**Adjusting the density of TaNbN2 (Pmmn) by pressure**

At which pressure does TaNbN2 (Pmmn) attain a density of 12.126 g/cm³, within a tolerance of 0.020 g/cm³? Calculations with PET-MAD-S 1.6 in UPET are used to answer this. The set of admissible settings is restricted to 0, 2.5, 5 and 10 GPa.

The first run, at 2.5 GPa, gives 11.819 g/cm³. At this stage the result is too low. It is known that pressure raises the density. The search therefore moves to 10 GPa, where the calculated value is 12.117 g/cm³. This is sufficiently close to 12.126 g/cm³, and the search concludes at this point.